Target density of HfMo2N3 (P-6m2) via control of biaxial strain in the (10-10) plane

Target: density of HfMo2N3 (P-6m2) equal to 10.4 g/cm³, tolerance 0.1 g/cm³. Variable: biaxial strain in the (10-10) plane. Method: PBE. Program: VASP. Runs are available only at the following settings: -1.5, 0, +1.5 and +3 %.

The initial calculation at +3 % yields 10.2 g/cm³.

The current result is too low. It is known that stretching a crystal usually lowers its density. Accordingly, +1.5 % is chosen next. Result: 10.4 g/cm³. The search is terminated: the tolerance is satisfied after two runs.